Finding the biaxial strain in the (100) plane that gives TiPdSi2 (Pmc2_1) a target density

We determine the biaxial strain in the (100) plane at which TiPdSi2 (Pmc2_1) has a density of 5.823 g/cm³. The tolerance is 0.005 g/cm³. Calculations use PET-OMat-S as implemented in UPET. Calculations are available only at -1, -0.5, 0, +0.5 and +1 %.

The first run, at 0 %, gives 5.843 g/cm³. The current result is too high. It is known that stretching a crystal usually lowers its density. This points to +0.5 %, which yields 5.821 g/cm³. It matches 5.823 g/cm³ within the tolerance. The search ends after two runs. Between the runs, interpolation gives about +0.455 % for exactly 5.823 g/cm³.